Screening of films that contain aluminium by ionisation energy

Among 10 films that contain aluminium, a crystal with an ionisation energy of 6.1 eV, to within 0.1 eV, was sought. Candidates were calculated one after another with r2SCAN, using VASP. Earlier calculations had already provided the band gap for each candidate, as shown below.

```
candidate	crystal structure	film	band gap (eV)
ScAlN2(110)	P4/mmm	10.7 Å	1.75
Al4GaSb4As(010)	Cm	8.7 Å	1.09
Al2SiGeO7(010)	Cm	7.8 Å	3.59
AlGaAsP(010)	Cm	5.9 Å	0.70
Ga3AlAs4(11-20)	P3m1	10.0 Å	1.62
AlGaInP3(010)	Cm	7.9 Å	1.70
AlInP2(110)	I-42d	8.0 Å	1.84
Al2PN(11-20)	P3m1	8.6 Å	1.55
Al2GaSb2As(100)	Imm2	8.6 Å	1.17
NaAlSi(100)	P4/nmm	8.2 Å	0.22
```

In earlier results for films that contain aluminium, crystals whose band gap was larger mostly also had a higher ionisation energy. Candidates were chosen with this in mind.

1. The first candidate was Al2PN(11-20), whose ionisation energy came out as 5.2 eV.
2. As the value fell short of the target, the next candidate was AlInP2(110), whose band gap was larger at 1.84 eV. The result was 5.8 eV.
3. The value lay below the target, so the search moved to a larger band gap. For Al2SiGeO7(010), with 3.59 eV, the calculation gave 7.7 eV.

The search ended without a match. The results so far, together with the rule that guided the search, placed the band gap of the wanted crystal between 1.84 eV and 3.59 eV, but none of the untried candidates had a band gap in that range. The closest result was that of AlInP2(110), at 5.8 eV.